This search concerns LaFeS3 (R3m): which pressure gives a change in volume per atom of -10.73 %, within 0.30 %? Each run is a PBE calculation in VASP 6.6.1. The settings available for the runs are 1.5, 3, 4.5 and 6 GPa, and no others.

Run one is at 1.5 GPa. It gives -4.52 %. The value from the first run, made at the extreme setting, is too high. With only one direction left, we take 3 GPa next. The result is -7.12 %.

A linear estimate based on the last two runs gives 5.1 GPa. Next is 4.5 GPa, the closest available setting, with a result of -9.12 %. From the last two runs, a linear estimate points to 5.7 GPa. Rounding to the nearest available setting, we run at 6 GPa and obtain -10.87 %. That result is close enough to the target of -10.73 %, and we stop after four runs.